### Which of the crystals that contain nitrogen has the wanted minimum direct gap

Task: pick out, from 13 crystals that contain nitrogen, one with a minimum direct gap of 2.25 eV (within 0.10 eV). The minimum direct gap comes from LDA runs in SIESTA, one crystal per run. Structural relaxation was done first, with PBEsol, not with the method used for the values here.

The table below gives the known mean atomic mass of each candidate.

| candidate | structure | mean atomic mass (u) |
|---|---|---|
| YScGaN3 | P3m1 | 41 |
| NaPN2 | I-42d | 20 |
| Al2BN3 | P6_3mc | 18 |
| Sc3In5N8 | P222 | 51 |
| MgGeN2 | Pna2_1 | 31 |
| AlBN2 | P-4m2 | 16 |
| Zr3Si3N8 | R3 | 34 |
| InAlN2 | R-3m | 42 |
| Sc3GaN4 | R-3m | 33 |
| Si3N4 | P6_3/m | 20 |
| InBiC3N6 | R3c | 40 |
| GaInN2 | Pmc2_1 | 53 |
| ZrSi2N4 | Pm | 29 |

For crystals that contain nitrogen, earlier results link mean atomic mass and minimum direct gap. Where the mean atomic mass is higher, the minimum direct gap is mostly smaller. That steers the search.

Start with Sc3GaN4. The calculated minimum direct gap is 1.46 eV.

Too low. The next candidate should have a lower mean atomic mass. We take ZrSi2N4 (29 u), which gives 2.19 eV.

That matches 2.25 eV. The search ends after two runs.